A degree of spin polarisation near the Fermi level of 99 %, to within 3 %, is wanted from among 15 crystals of two elements. The degree of spin polarisation near the Fermi level is worked out in SIESTA with vdW-DF2, one crystal at a time. Crystal structures were relaxed with PBEsol before these calculations. The candidates, with their known mean atomic mass:

| candidate | mean atomic mass (u) |
|---|---|
| Co2Ni (CdI2 type) | 59 |
| Fe3Ni2 (R-3m) | 57 |
| FeNi3 (P4/mmm) | 58 |
| VO2 (rutile) | 28 |
| CoRh (NiAs type) | 81 |
| VO2 (P4_2/mnm) | 28 |
| FePd3 (P4/mmm) | 94 |
| Co3Pd (P-6m2) | 71 |
| Fe3Si (Fm-3m) | 49 |
| Co5Cu (P-62m) | 60 |
| MnSb (NiAs type) | 88 |
| MnPt7 (Cmmm) | 178 |
| Mn3Ga (Pm-3n) | 59 |
| Co4Ni (C2/m) | 59 |
| FeCo3 (P4/mmm) | 58 |

In earlier results for crystals of two elements, the degree of spin polarisation near the Fermi level was mostly lower where the mean atomic mass was higher. This rule, limited to crystals of two elements, informs the selection. For Mn3Ga, the first candidate, the degree of spin polarisation near the Fermi level is 38 %. Since the value is too low, VO2 (rutile) is chosen for its lower mean atomic mass of 28 u. Its result is 98 %. This is the crystal that was looked for, so the search ends here.